Here we search 10 crystals of three elements for one whose maximum zone-centre phonon frequency without LO shift comes to 253.16 cm⁻¹ within 3.00 cm⁻¹. Calculations with PET-OMat-S in UPET 0.3.1 are run for one candidate at a time.

The following table gives, for each candidate, the bulk modulus found in earlier calculations.

| candidate | structure | bulk modulus (GPa) |
|---|---|---|
| NbVN2 | Imm2 | 320 |
| Zn3Te2Se | Imm2 | 47 |
| ZrCuPb | P6_3/mmc | 96 |
| NbW2Mo | P4mm | 252 |
| FeCoPt2 | R-3m | 181 |
| SnPb2S3 | P-3m1 | 54 |
| Mn3Co3Pt2 | P4mm | 149 |
| SrAg2As2 | P4/nmm | 61 |
| ZrNiGe | half-Heusler | 139 |
| HfGaAu | half-Heusler | 124 |

Earlier results for crystals of three elements show that those with a higher bulk modulus mostly have a higher maximum zone-centre phonon frequency without LO shift. We used this to guide our choice of candidates.

We start with HfGaAu. Its maximum zone-centre phonon frequency without LO shift is 167.29 cm⁻¹. Since we are below the target, we look for a higher bulk modulus. For FeCoPt2 it is 181 GPa, and the result is 244.33 cm⁻¹. That is too low. The next candidate should have a higher bulk modulus, so we choose NbW2Mo, with 252 GPa, and obtain 251.24 cm⁻¹. This is the crystal we were looking for, so the search ends here after three runs.